Which of 13 crystals of space group P-3m1 has a volume per atom of 24.27 Å³, to within 0.50 Å³? The volume per atom is calculated for one candidate after another with PBE in VASP 6.6.1.

Each candidate comes with a known mean atomic mass, listed here.

```
candidate	mean atomic mass (u)
Al3BSb2	56
SiTe	78
Re2Sb3	148
Ag2Cl3	64
MgCd2O3	50
La2Hf2O	130
KPd2Se2I	89
Al3Ni2Pd	51
CoSi2	38
BeCd2Te3	103
Zn3Cl2	53
MgBeS3	26
Sb2C3	56
```

The choice of candidates draws on earlier results for crystals of space group P-3m1, in which those with a higher mean atomic mass mostly show a larger volume per atom. For the first candidate, SiTe, the volume per atom comes out at 37.72 Å³. Too high. Next is MgBeS3, whose mean atomic mass of 26 u is lower, with a result of 18.23 Å³. Next, CoSi2 is chosen, since its mean atomic mass of 38 u lies nearest to the 42 u given by a straight line through the last two results. It gives 16.06 Å³. Contrary to the rule of thumb, the value for CoSi2 lies further off, so mean atomic mass does not settle everything. The search goes on from here. Since the result is too low, Ag2Cl3 is chosen next for its higher mean atomic mass of 64 u, and it gives 24.39 Å³. The target is reached with Ag2Cl3, at 24.39 Å³. In total, four runs were needed.